The task is to find the biaxial strain in its plane at which Mo2SeS3 (single layer) has a mean nearest-neighbour distance of 2.4421 Å. A deviation of 0.0009 Å is allowed. Each run uses CHGNet 0.3.0 in the chgnet package. The calculations can be done only at -1.6, -0.8, 0, +0.8 and +1.6 %.

We begin with 0 %. This gives 2.4371 Å. The last result was too low. The next step follows from the fact that stretching a crystal usually moves its atoms apart. We therefore try +1.6 %. The run gives 2.4469 Å. Draw a straight line through the last two results. It meets the target near +0.82 %. The closest setting we can use is +0.8 %, which gives 2.4422 Å. The tolerance is met. The search took three runs in total.